Aim: find the thickness of a film with (100) faces at which GaInN2 (Pmn2_1) has a mean nearest-neighbour distance of 1.9766 Å, within 0.0009 Å. The runs use PBE in VASP. We can run at 5.1, 6.8, 8.5 and 10.2 Å and at no other settings.

First run at 10.2 Å: 1.9793 Å.

As the opening run used the end-most setting and the result was too high, the search can only go one way from here. 6.8 Å gave 1.9584 Å.

Between 6.8 Å and 10.2 Å the value passes the target, so 8.5 Å is tried next. Result: 1.9770 Å.

That is within the tolerance of the target, so the search stops here after three runs.